Which of 13 films with (001) faces has a band gap of 2.78 eV, within 0.10 eV? To find out, the band gap is calculated with r2SCAN in the unnamed plane-wave code for one candidate at a time. As a starting point, the mean nearest-neighbour distance of each candidate is taken from earlier calculations and shown in the table.

```
candidate        crystal structure                     film  mean nearest-neighbour distance (Å)
LiCu4As3S4(001)                  –  11 Å, Li at the surface                               2.2298
Ti2MoSi6(001)                 C222                   12.9 Å                               2.5434
SiO2(001)                   rutile                    4.0 Å                               1.6510
ScVO4(001)                  I4_1/a                    7.9 Å                               1.7856
HfO2(001)                   rutile                    6.4 Å                               1.9437
Mg2ZnSi2(001)                 P2/c                   10.0 Å                               2.5663
CuWO4(001)                    P2/c                    5.0 Å                               1.7935
NbGaO4(001)                   P2/c                   12.4 Å                               1.8950
Ni3PtSi4(001)                    –  11 Å, Pt at the surface                               2.2790
AlAg8(001)                  I4/mmm                    4.1 Å                               2.7744
Ag(001)                        fcc                    4.1 Å                               2.8597
TiO2(001)                     Pnma                   18.0 Å                               1.8286
W4Mo3(001)                  I4/mmm                   11.0 Å                               2.6729
```

Earlier results for films with (001) faces show that those with a larger mean nearest-neighbour distance mostly have a smaller band gap. This trend guides the choice of candidates.

We begin with LiCu4As3S4(001), which gives 0.23 eV. Since the value falls short of the target, the search moves to SiO2(001), whose mean nearest-neighbour distance of 1.6510 Å is smaller. Its result is 2.84 eV. The crystal sought is therefore this one, found within the tolerance of the target after two runs.